### Finding the strain along [11-20] under uniaxial stress that sets the volume per atom of AlGa2In2As5 (R3m)

The volume per atom of AlGa2In2As5 (R3m) should come to 24.996 Å³, give or take 0.010 Å³. We vary the strain along [11-20] under uniaxial stress and compute the volume per atom with PBEsol in VASP. Calculations exist for -0.5, 0, +0.5 and +1 % and for no other settings.

The first run, at 0 %, gives 24.915 Å³. So far the result is too low. We know that stretching a crystal usually gives it more volume. This points to +0.5 %, which gives 24.972 Å³. The change was in the right direction but too small. A run further on, at +1 %, gives 25.031 Å³. We found no setting within the tolerance. The target of 24.996 Å³ lies between the values for +0.5 % and +1 %. Of these, +0.5 % is closer, at 24.972 Å³. Interpolating between the two gives roughly +0.70 %.